This search looks among 13 crystals that contain tin for one with an effective electron mass of 0.454 mₑ, within 0.010 mₑ. Candidates are calculated one by one with WC in SIESTA 5.4.2.

The band gap of every candidate is known from earlier calculations. We list them below.

\begin{tabular}{lr}
\hline
candidate & band gap (eV) \\
\hline
Mg2Ge5SnO8 (Pm) & 1.066 \\
Ba4ZrSnO8 (C2/m) & 3.128 \\
ZnCdSn2O6 (R3) & 0.982 \\
Ba2ZrSnO6 (Fm-3m) & 3.700 \\
Sr2SnO4 (I4/mmm) & 2.478 \\
Sr2ZrSnO6 (Fm-3m) & 3.942 \\
GeSn3Se8 (C2) & 0.894 \\
BaSrTiSnO6 (F-43m) & 2.856 \\
SiGe2SnO8 (Imm2) & 1.180 \\
BaSrTiSnO6 (Pmmm) & 2.323 \\
NaSn2BiO6 (P4/mmm) & 1.146 \\
SnC (zinc blende) & 0.852 \\
SnSiO4 (I4\_1/amd) & 1.756 \\
\hline
\end{tabular}

For crystals that contain tin, earlier results link the band gap and the effective electron mass. A larger band gap mostly means a larger effective electron mass. The choice of candidates follows this rule. For Mg2Ge5SnO8, the first candidate, the calculated effective electron mass is 0.438 mₑ. The value falls short of the target. SiGe2SnO8, whose band gap is larger at 1.180 eV, is calculated next. It gives 0.228 mₑ. SiGe2SnO8 does not follow the rule of thumb. Its result lies further from the target, which shows that the band gap is not all that counts. The search continues. Since the value is too low, we move to a larger band gap. The candidate is Ba4ZrSnO8 (3.128 eV), which gives 0.473 mₑ. A linear estimate from the last two results gives a band gap of about 2.977 eV. The closest remaining candidate is BaSrTiSnO6 (F-43m), at 2.856 eV. It gives 0.455 mₑ. The value fits the target within the tolerance. The search ends after four runs.